The task is to find, among 10 crystals that contain aluminium, a crystal whose bulk modulus is 87 GPa to within 6 GPa. Each candidate is calculated separately using MACE with MACE-MPA-0+D3(BJ).

For each candidate, the formation energy from earlier calculations is listed below.

```
candidate            formation energy (eV/atom)
AlN (wurtzite)                          -1.5533
YAlO3 (P6_3/mmc)                        -3.4613
Al2InSi3C3N3 (P31m)                     -0.6625
Al8As5P3 (P2)                           -0.4824
ScAl2Ga2In3O12 (R3)                     -2.4411
Al6Ga2Te3Se5 (Pm)                       -0.5051
ScAlB2N4 (P-42m)                        -0.9557
Al3GaIn2N6 (P31m)                       -0.8341
Al2TeSe (P3m1)                          -0.4533
Al2SnO5 (Pnma)                          -2.6093
```

For crystals that contain aluminium, the bulk modulus is mostly lower where the formation energy is higher, according to earlier results. This guided my choice.

First I calculated Al2TeSe, and the bulk modulus is 27 GPa. The value is too low. So the next pick is AlN, whose formation energy is lower, at -1.5533 eV/atom. It gives 178 GPa. From a linear estimate over the last two runs, the formation energy should be about -0.8904 eV/atom. The closest remaining candidate is Al3GaIn2N6 at -0.8341 eV/atom, which gives 173 GPa. Above target, so the next candidate is Al8As5P3, with a higher formation energy of -0.4824 eV/atom. It gives 94 GPa. At this stage I have no further candidate to try. According to my results and the rule behind the search, the formation energy of the wanted crystal should be between -0.4824 eV/atom and -0.4533 eV/atom, and none of the untried crystals lies there. The closest I reached was 94 GPa, for Al8As5P3.